Which of the crystals of space group P6_3/mmc that contain nitrogen reaches a target elastic constant C33

Among 13 crystals of space group P6_3/mmc that contain nitrogen, we look for a crystal whose elastic constant C33 equals 193.43 GPa within 30.00 GPa. Each candidate is calculated in turn with PET-OMat-S in UPET 0.3.1. Earlier calculations provide the mean nearest-neighbour distance for every candidate, as the following table shows.

```
candidate  mean nearest-neighbour distance (Å)
YTi2N                                     2.37
MgWN2                                     2.14
MoN                                       2.17
TaMoN2                                    2.20
WN                                        2.18
Ti4CrN3                                   2.18
Ta2NbN3                                   2.23
Hf4AlN3                                   2.34
VCrN2                                     2.04
AlW2N                                     2.34
Ba3AgN                                    2.96
ScTi2N                                    2.34
VWN2                                      2.10
```

For crystals of space group P6_3/mmc that contain nitrogen, earlier results link a larger mean nearest-neighbour distance to a lower elastic constant C33 in most cases, which directs the search. The first candidate, AlW2N, gives 469.97 GPa. Since the result is too high, the next candidate has a larger mean nearest-neighbour distance. For YTi2N (2.37 Å), we obtain 165.35 GPa. With this result, the search finds the crystal that matches the target of 193.43 GPa.